**Dependence of the mean nearest-neighbour distance of ZrPtS4 (P2/m) on biaxial strain in the (100) plane**

The target is a mean nearest-neighbour distance of 2.4461 Å ± 0.0006 Å for ZrPtS4 (P2/m). The biaxial strain in the (100) plane is varied, and each setting is evaluated with PBE+D3(BJ) in VASP. Only the settings -1.6, -0.8, 0, +0.8 and +1.6 % can be used for the runs.

The search was started at 0 %, where a value of 2.4490 Å was obtained.

It is known that stretching a crystal usually moves its atoms apart. Because the current value is too high, -0.8 % was chosen next, and it yielded 2.4461 Å.

This lies within the tolerance, and the search was completed.